## Which strain along [001] under uniaxial stress gives Na2SrGeS4 (I-42m) the wanted density

Here I determine the strain along [001] under uniaxial stress at which Na2SrGeS4 (I-42m) reaches a density of 2.805 g/cm³, within 0.004 g/cm³, by calculation with MACE-MPA-0 in MACE 0.3.16. For the calculations, I am limited to -3, -1.5, 0, +1.5 and +3 %.

I start at 0 %, which gives 2.843 g/cm³.

So far the value is too high. From physics, stretching a crystal usually lowers its density. I therefore continue with +3 %, and the result is 2.806 g/cm³. With this I have met the target of 2.805 g/cm³ after two runs.